# Solving for the strain along [001] under uniaxial stress at which Sr2ZrO4 (I4/mmm) reaches a target band gap

The target is a band gap of 6.139 eV for Sr2ZrO4 (I4/mmm), within 0.010 eV. The setting to vary is the strain along [001] under uniaxial stress. Each run uses GLLB-SC in GPAW. Before these calculations, the structures had been relaxed with PBEsol. The search is limited to the settings -2.4, -1.6, -0.8 and 0 %.

A run at 0 % comes first. It returns 6.219 eV.
An extreme setting was tried first. The value there is too high. Only one direction is left open. Setting -0.8 % is run next. It yields 6.165 eV.
The direction was right, the step too short. We go on to -1.6 %. The value is 6.112 eV.
The target 6.139 eV lies between the results for -1.6 % and -0.8 %. No setting exists between these two. Neither result is within the tolerance. The best available is -0.8 %, giving 6.165 eV. A line through both results meets the target at roughly -1.19 %.